The target is a minimum direct gap of 1.231 eV for GaAs (zinc blende), with an accepted deviation of 0.040 eV. The required thickness of a film with (110) faces is found from a series of SCAN calculations in GPAW 26.7.0. The geometries are those obtained from an earlier relaxation with PBEsol. Runs are restricted to the settings 4, 8, 12.1 and 16.1 Å.

At 4 Å, a value of 2.001 eV is obtained in the first run.

Because the first run was placed at the end of the available range and its value was too high, the search is restricted to the settings on one side. The next run uses 12.1 Å, and 1.258 eV is obtained. This is within the tolerance around the target of 1.231 eV, and the search is ended after two runs.